# Search over biaxial strain in the (10-10) plane for the wanted volume per atom of CdCO3 (R-3c)

We want the biaxial strain in the (10-10) plane at which the volume per atom of CdCO3 (R-3c) comes to 11.340 Å³, give or take 0.020 Å³, and we are finding it with PET-OMAD-S in UPET 0.3.1. For now, the set of settings we can run is limited to -1.5, -0.75, 0, +0.75 and +1.5 %.

The first run, at 0 %, gives 11.437 Å³. Our current value is too high, and stretching a crystal usually gives it more volume. That tells us which side to search, so the next setting was −0.75 %, giving 11.345 Å³. That is within the tolerance, so the search ends here after two runs.